Finding the pressure that gives NbSnS2 (P6_3/mmc) the wanted change in volume per atom

At which pressure does the change in volume per atom of NbSnS2 (P6_3/mmc) come to −6.3 %, within 0.2 %? Calculations with r2SCAN in GPAW 26.7.0 answer this. The available settings are limited to 1.5, 3, 4.5 and 6 GPa, and no runs are possible between or beyond them.

A first run at 3 GPa gives −3.4 %.

Since the result is too high and the direction is not known from a single run, we try 1.5 GPa. This gives −1.8 %.

A linear estimate from the last two runs puts the target at about 5.7 GPa. We run the nearest available setting, 6 GPa, and get −6.2 %.

That result is close enough to −6.3 %, and the search stops.

The table below lists every run described above, in the order in which they were carried out.

```
pressure (GPa)  change in volume (%)
3                               −3.4
1.5                             −1.8
6                               −6.2
```